The task: among 15 crystals of space group Pm-3m, find one whose Debye temperature is 302 K, within 20 K. We run HSE06 in the unnamed code for one crystal at a time.

Here is the mean atomic mass of each candidate. These values are already known.

\begin{tabular}{lr}
\hline
candidate & mean atomic mass (u) \\
\hline
Lu3MgO & 113.0 \\
ZrV3C4 & 36.5 \\
Y3MgO & 61.4 \\
MgSc3O & 35.0 \\
Y3AlO & 61.9 \\
Ti3AlC & 36.5 \\
Sc3CuO & 42.9 \\
CdPb3S4 & 107.8 \\
HfV3C4 & 47.4 \\
HfNb3CN3 & 63.9 \\
Cd3PbS4 & 84.1 \\
HfTi3CN3 & 47.0 \\
TaNb3B4 & 62.9 \\
Al3InSe4 & 64.0 \\
La3InO & 109.5 \\
\hline
\end{tabular}

To choose, we use what earlier results show for crystals of space group Pm-3m. Those with a higher mean atomic mass mostly have a lower Debye temperature.

Our first calculation is for CdPb3S4. It gives 239 K.

We are below the target. So we look for a lower mean atomic mass. Al3InSe4, at 64.0 u, gives 289 K.

The search is over after two runs: this crystal is the one we were looking for.